We determine the strain along [010] under uniaxial stress at which the maximum zone-centre phonon frequency without LO shift of TiPd (Pmma) reaches 241.93 cm⁻¹ within 0.50 cm⁻¹, using PET-MAD-S 1.6 calculations in UPET 0.3.1. The accessible settings are limited to 0, +1.5, +3 and +4.5 %.

Initially, at 0 %, the value is 245.38 cm⁻¹. Here the first setting, taken from one end of the range, gave too high a result. Consequently, the search moves to +3 %, which gives 238.60 cm⁻¹. Following a straight line through the latest pair of runs points to roughly +1.5 %. The calculation at +1.5 % returns 242.03 cm⁻¹. This lies within the tolerance of the target, so the search ends after three runs.